Our task is to find, among 13 films that contain cadmium, a crystal whose ionisation energy equals 4.917 eV within 0.060 eV. Calculations with PBEsol in Quantum ESPRESSO 7.5 are carried out for one candidate at a time.

Earlier calculations provide the band gap for every candidate. These values are collected below.

```
candidate          crystal structure                    film  band gap (eV)
Mg2ZnCdO4(110)                  P4mm                   4.4 Å          1.474
MgZn3Cd2S6(10-10)               P31m                  17.6 Å          2.061
MgZnCd2O4(11-20)                P3m1                   6.8 Å          0.961
CdPb3Te4(100)                   C2/m                   7.3 Å          0.265
MgZnCd3Te5(11-20)                R3m                   6.8 Å          1.695
InCd2CuS4(100)                 I-42m                   8.5 Å          0.920
CdHgTeSe(11-20)                 P3m1                   4.5 Å          1.743
MgCd3Se3S(11-20)                 R3m                  10.6 Å          1.543
Cd4Se3S(10-10)                     –  15 Å, S at the surface          1.036
KCdSb(100)                    P4/nmm                   4.8 Å          0.538
CdHgSeS(11-20)                   R3m                   8.5 Å          0.973
ZnCd4Te4Se(11-20)                R3m                   6.7 Å          1.481
Cd2PI(11-20)                     R3m                   4.3 Å          2.244
```

Among films that contain cadmium, a larger band gap has mostly gone together with a higher ionisation energy in earlier results. We use this tendency to choose among the candidates. For Cd2PI(11-20), the first candidate, the ionisation energy is found to be 5.705 eV. This is too high, so a crystal with a smaller band gap is taken next: MgZnCd3Te5(11-20), with a band gap of 1.695 eV. It gives 5.327 eV. Joining the last two results by a straight line, we expect the target at a band gap of roughly 1.100 eV. Among the candidates left, Cd4Se3S(10-10) (1.036 eV) is nearest, and its result is 5.781 eV. Contrary to the guide, the value for Cd4Se3S(10-10) departs from the target. The band gap does not account for everything, and the search is continued. Since the value is too high, the next candidate should have a smaller band gap. We choose KCdSb(100) (0.538 eV), which gives 2.947 eV. Assuming a straight-line relation between the last two results, we arrive at a band gap of about 0.884 eV. Taking InCd2CuS4(100), at 0.920 eV the nearest remaining, we find 4.937 eV. This meets the requirement, and the search is complete after five runs.